**Matching a required effective hole mass across crystals of space group Imma**

To determine which of 11 crystals of space group Imma has an effective hole mass of 0.893 mₑ (tolerance 0.040 mₑ), successive PBEsol calculations were performed in VASP, one candidate at a time. The table below gives the band gap of every candidate as known from previous calculations.

```
candidate  band gap (eV)
Si2GeN4            1.836
BaLiCuO2           2.066
MgAlGaO4           3.897
Ca3SiS             0.596
GaBiO3             1.230
MgAlInO4           2.633
BaZrSn2O7          2.323
SrHfO3             3.976
ZrSnS4             0.316
BaZrSi2O7          2.118
YAlS3              1.162
```

The selection relied on a trend seen in earlier results for crystals of space group Imma, in which a larger band gap usually accompanies a larger effective hole mass.

1. The first candidate, BaZrSi2O7, gave an effective hole mass of 1.076 mₑ.
2. To lower the value, a candidate with a smaller band gap was selected. Si2GeN4, with 1.836 eV, gave 0.685 mₑ.
3. Joining the last two results by a straight line gives a band gap of approximately 1.986 eV for the target. The candidate nearest to this, BaLiCuO2 (2.066 eV), returned 0.875 mₑ.

This crystal thus satisfies the target of 0.893 mₑ and concludes the search.